The task is to find the biaxial strain in the (0001) plane that brings the strain normal to the plane of In3AsP2 (P3m1) to -0.53 %, within 0.10 %. Each run uses LDA in Quantum ESPRESSO. Runs are possible at -2, -1, +1 and +2 % only.

The search begins at +2 %, which yields -1.09 %. The value so far is too low. Since a crystal that is stretched in a plane usually gets thinner across it, the search moves to -1 %, which gives 0.57 %. A straight line through the last two runs reaches the target at about +1.0 %. The nearest available setting is +1 %, and it gives -0.55 %. With this result inside the tolerance, the search concludes after three runs.